Goal: among 12 crystals that contain gallium, find one whose formation energy is −1.268 eV/atom within 0.090 eV/atom. Calculations use PBE in VASP 6.6.1, one crystal at a time.

For all candidates, the mean atomic mass is known in advance:

| candidate | structure | mean atomic mass (u) |
|---|---|---|
| Hf3Ga2W3 | R32 | 153.30 |
| Sc2AlGaN4 | Pmm2 | 30.33 |
| Sc2GaBi3 | P-6m2 | 131.10 |
| YGaO3 | P3m1 | 41.33 |
| Nd12Mn6Ga | Im-3 | 112.12 |
| Ga2Tl2SbAsP2 | Pmm2 | 100.85 |
| GaAg2 | P-62m | 95.15 |
| GaHg3 | P6_3/mmc | 167.87 |
| Ga8Sb3As5 | Cm | 81.10 |
| LiGaTeS | P3m1 | 59.08 |
| ZrGa2WO8 | Amm2 | 45.21 |
| LaGaNi | P2_1/c | 89.11 |

We use a trend from earlier results for crystals that contain gallium: where the mean atomic mass is higher, the formation energy is mostly higher.

For LiGaTeS, the first candidate, the formation energy is −0.573 eV/atom.

Too high. Next is Sc2AlGaN4, whose mean atomic mass is lower, at 30.33 u. The result is −1.216 eV/atom.

The result meets the target of −1.268 eV/atom, so this is our crystal.